# A worked example: setting the volume per atom of HfS2 (CdI2 type) through the strain along [1-100] under uniaxial stress

The task is to find the strain along [1-100] under uniaxial stress at which HfS2 (CdI2 type) has a volume per atom of 21.566 Å³, allowing a deviation of 0.030 Å³. To do so, we perform calculations with PBE+D3(BJ) in VASP 6.6.1. It should be kept in mind that runs are possible at -2, -1, 0, +1 and +2 % and at no other settings.

Our starting point is -2 %, which gives 21.227 Å³. The value so far is too low. We know that stretching a crystal usually gives it more volume, so the next setting to try is 0 %. It gives 21.513 Å³. We are still short of the target, although the direction is right. We therefore proceed to +1 % and find 21.655 Å³. The search ends without a setting that meets the tolerance. The target of 21.566 Å³ lies between the results for 0 % and +1 %, which are neighbouring settings, but neither result is close enough. The closer of the two is 0 %, with 21.513 Å³. A straight line between the two results reaches the target at about +0.4 %.